## Searching crystals of three elements for a target shear modulus

We sought, among 15 crystals of three elements, one with a shear modulus of 24 GPa, within 4 GPa. The shear modulus was calculated for one candidate at a time, using PET-OMat-S in UPET. Below, the candidates are listed together with their mean nearest-neighbour distance, taken from earlier calculations.

| candidate | mean nearest-neighbour distance (Å) |
|---|---|
| CrRuO3 (R3c) | 2.020 |
| GaAgTe2 (I-42d) | 2.712 |
| CoSnPb (Ima2) | 2.783 |
| MgPb3Se4 (Pm-3m) | 3.045 |
| Cu3AgPt2 (P3m1) | 2.622 |
| Ge4SeS3 (Pm-3m) | 2.753 |
| Fe3SeO6 (R3) | 1.960 |
| TaNb5C5 (Cm) | 2.156 |
| GdHf2Ge2 (I4/mmm) | 2.762 |
| SrHfO3 (cubic perovskite) | 2.241 |
| Al2NiAg (R3m) | 2.595 |
| RbKSr6 (P-6m2) | 4.287 |
| Si5Ge5Pb2 (P3m1) | 2.457 |
| FeCo2Pt (C2/m) | 2.492 |
| BaSrGe (half-Heusler) | 3.417 |

The choice of the next candidate was based on earlier results for crystals of three elements, in which a larger mean nearest-neighbour distance mostly accompanies a lower shear modulus. For SrHfO3, the first candidate, the calculated shear modulus is 98 GPa. With the value above the target, we turned to BaSrGe, whose mean nearest-neighbour distance is larger at 3.417 Å, giving 10 GPa. From the last two results, a straight line meets the target at a mean nearest-neighbour distance of roughly 3.230 Å. Among those left, MgPb3Se4 is nearest with 3.045 Å, and its result is 26 GPa. The target is reached for MgPb3Se4, at 26 GPa, after three runs in total.